This entry searches 8 crystals of space group C2/m for a minimum direct gap of 3.6 eV within 0.2 eV. Each candidate is calculated in turn with HISS in the unnamed plane-wave code. All crystal structures are those relaxed with HSE06 before the present runs.

For every candidate the mean atomic mass is available beforehand:

| candidate | mean atomic mass (u) |
|---|---|
| Pb7Se2S5 | 126 |
| Mg2V2O7 | 24 |
| Ba3MoO6 | 60 |
| Ti3Pb2O8 | 53 |
| La2SeNF | 78 |
| Sn2Te5 | 125 |
| SrCa4O5 | 33 |
| Ca2Ge3O8 | 33 |

Among crystals of space group C2/m, a higher mean atomic mass has mostly gone with a smaller minimum direct gap in earlier results. The choice of the next candidate relies on this, within crystals of space group C2/m only.

The search begins with Ba3MoO6, whose minimum direct gap comes out at 4.4 eV. Too high: the search moves to a higher mean atomic mass, choosing La2SeNF (78 u). The result is 3.6 eV. La2SeNF meets the target with 3.6 eV, after two runs.